Finding the uniaxial strain along x at which Ir (fcc) reaches a target volume per atom

Using the unnamed code with PBEsol, we search for the uniaxial strain along x that gives Ir (fcc) a volume per atom of 13.66 Å³, accepting any result within 0.07 Å³ of this value. The setup permits computations at -4.46, -2.89, 0, +1.3, +3.91 and +5.96 %, and no further settings are included in the series.

At 0 %, the starting point of the search, the result is 14.05 Å³.

As the current result is too high and stretching a crystal usually gives it more volume, the search continues on the side this indicates, with -2.89 %. That run gives 13.65 Å³.

This lies within the tolerance around the target of 13.66 Å³, so the search ends here after two runs.

From interpolation between the runs, a value of exactly 13.66 Å³ corresponds to a setting of about -2.82 %.